### A crystal with the wanted band gap among films that contain aluminium

Which of these 11 films that contain aluminium has a band gap of 1.39 eV, within 0.06 eV? I calculated the band gap one candidate at a time with PBEsol in Quantum ESPRESSO. Earlier calculations give the mean nearest-neighbour distance of every candidate, listed below.

```
candidate,crystal structure,film,mean nearest-neighbour distance (Å)
Al3Rh(11-20),P-6m2,8.7 Å,2.5288
Al3Ni(11-20),R-3m,5.7 Å,2.4625
AlFe(110),CsCl type,10.1 Å,2.4468
Sc3Al2N5(110),I4/mmm,8.7 Å,2.0682
TiAl2Cu(100),Pmn2_1,8.2 Å,2.5795
AlInCu2O4(10-10),P-3m1,8.0 Å,1.8791
AlGaInN3(001),P2_1,9.8 Å,1.9022
Sr3AlN3(0001),P6_3/m,10.7 Å,2.1492
AlBN2(100),Pmn2_1,4.2 Å,1.5818
YAlN2(11-20),P3m1,5.2 Å,1.9721
Y2Sc2AlPN4(010),Imm2,9.1 Å,2.1739
```

Past results on films that contain aluminium point one way. A larger mean nearest-neighbour distance usually comes with a smaller band gap, and that helps decide what to try.

Candidate 1 is AlGaInN3(001), with a band gap of 1.60 eV.

Too high. Going to a larger mean nearest-neighbour distance, I picked YAlN2(11-20) (1.9721 Å), which gives 1.41 eV.

That is the one. Finished after two runs.